In this example we wanted to know at which biaxial strain in the (0001) plane the density of AlFeBi2O6 (R3) reached 7.999 g/cm³, within 0.020 g/cm³. We answered this with r2SCAN calculations in VASP. We could only run calculations at 0, +1, +2 and +3 %, so we limited the search to these settings.

We started at 0 % and got 8.373 g/cm³. At this point the value was too high. We knew that stretching a crystal usually lowers its density, so we chose +2 % as the next setting, on the side that this pointed to. It gave 8.120 g/cm³. The last two runs defined a straight line, which met the target at about +3.0 %. We chose +3 % as the nearest setting, and it gave 7.987 g/cm³. This met the target of 7.999 g/cm³ within the tolerance, so we stopped.